Search over biaxial strain in the (0001) plane for a target effective hole mass of Y3Sc2InN6 (P3m1)

The aim is an effective hole mass of 0.431 mₑ for Y3Sc2InN6 (P3m1), within 0.002 mₑ, and the biaxial strain in the (0001) plane needed for it is determined by calculation (PBE, VASP). The runs are limited to -1, -0.5, 0, +0.5 and +1 %, and no other settings can be calculated.

A first run was made at 0 %, giving 0.439 mₑ. As the value is too high and the direction could not yet be judged, a second run was carried out at +1 %. A value of 0.605 mₑ was obtained. The next run was made on the other side, at -1 %, because the last step had gone the wrong way. It gave 0.431 mₑ. As the target is reached within the tolerance, the search is stopped. Three runs were made in all.

For reference, the runs are tabulated below in the sequence in which they were performed.

| strain (%) | hole mass (mₑ) |
|---|---|
| 0 | 0.439 |
| 1 | 0.605 |
| -1 | 0.431 |